This section describes a search for the biaxial strain in the (010) plane that brings the volume per atom of KBa4Sb3O (I4/mcm) to 36.0 Å³, within a tolerance of 0.1 Å³. All runs used PBE in the unnamed plane-wave code. Only the settings -2.25, -1.5, -0.75 and 0 % are accessible in these calculations.

The search begins at -1.5 %, with a result of 36.4 Å³. Our value is too high. We know that stretching a crystal usually gives it more volume, so the next setting to try is -2.25 %, and it yields 36.0 Å³. This is within the tolerance, so the search is complete.